### Finding the strain along [010] under uniaxial stress that gives TaNi3 (Pmmn) the wanted mean nearest-neighbour distance

At what strain along [010] under uniaxial stress does TaNi3 (Pmmn) reach a mean nearest-neighbour distance of 2.474 Å, within 0.002 Å? To find out, I run calculations with EAM in LAMMPS. Runs are possible only at the following settings: -3.6, -2.4, -1.2 and 0 %.

I start at 0 %, which gives 2.478 Å. The value so far is too high. Since stretching a crystal usually moves its atoms apart, the next run moves to -1.2 %, which gives 2.473 Å. This lies within the tolerance of the target, so the search ends here.